Which of 13 crystals that contain iodine has a minimum direct gap of 1.79 eV, within 0.20 eV? The minimum direct gap is calculated for one candidate at a time with PBEsol in Quantum ESPRESSO.

For each candidate, the formation energy has already been calculated. These values are as follows.

| candidate | structure | formation energy (eV/atom) |
|---|---|---|
| Li4I2O | I4/mmm | −1.589 |
| Zn2AsI | R3m | −0.292 |
| Ba2MgI2Cl4 | I4/mmm | −2.086 |
| Y3C2I | P-3m1 | −0.746 |
| Ba2NaIO6 | Fm-3m | −1.932 |
| Ca2SbI | P3m1 | −1.312 |
| RbCaI3 | Pnma | −1.780 |
| Cs2GePbI6 | Fm-3m | −1.102 |
| AgI | wurtzite | −0.355 |
| BaNa4S2I2 | P4/mmm | −1.340 |
| K2IBr | P4/mmm | −1.734 |
| Cs2IBr | P4/mmm | −1.801 |
| Ba2IN | R-3m | −1.195 |

Previous calculations on crystals that contain iodine show that a smaller minimum direct gap is mostly found together with a higher formation energy. The next candidate is chosen with this in mind.

Cs2GePbI6 is calculated first. Its minimum direct gap is 0.74 eV.

The result is too low, so a crystal with a lower formation energy is taken next: BaNa4S2I2, with a formation energy of −1.340 eV/atom. It gives 1.89 eV.

This crystal therefore meets the requirement, and the search concludes after two runs.